The question is at which share of Ge replaced by Si the volume per atom of Pd2Ge (P-62m) reaches 14.738 Å³, within 0.050 Å³. I answered it with calculations using PET-OMat-S in UPET. As for the grid, it covers 0, 33.3, 66.7 and 100 % and nothing in between, since no other settings could be run.

First try: 100 %, which gives 14.408 Å³. With the first run at the end of the range already too low, the search could only move one way. Running 33.3 % gave 15.152 Å³. A straight line through the last two runs reaches the target at about 70 %. The nearest available setting is 66.7 %, which gives 14.733 Å³. That matches 14.738 Å³ within tolerance, so the search is done.